Task: set the pressure so that the volume per atom of C4S3Cl4 (P-1) is 17.59 Å³, within 0.20 Å³. Method: HSE06+D3(BJ). Program: the unnamed code. Only the settings 0, 1.5, 3 and 4.5 GPa can be computed.

The first run, at 0 GPa, gives 20.84 Å³. The value is too high. We know that pressure lowers the volume per atom. So we move to 3 GPa. The result is 17.61 Å³. The result is close enough to the target. No further run is needed.